Using r2SCAN+rVV10 in VASP 6.6.1, I searched for the biaxial strain in the (001) plane at which MgSiO3 (C2/c) has a band gap of 5.34 eV, within 0.02 eV. Before these runs, all structures were relaxed with r2SCAN. Runs were only possible at -3, -1.5, 0, +1.5 and +3 %, so the answer is limited to those points.

A first run at 0 % yields 5.40 eV.
To see which way to go from a value that is too high, a second run at −3 % is needed. It gives 5.58 eV.
Drawing a straight line through the last two points puts the target near +1.0 %. At +1.5 %, the closest setting available, the result is 5.34 eV.
With that, the target is met within tolerance and no further runs are needed.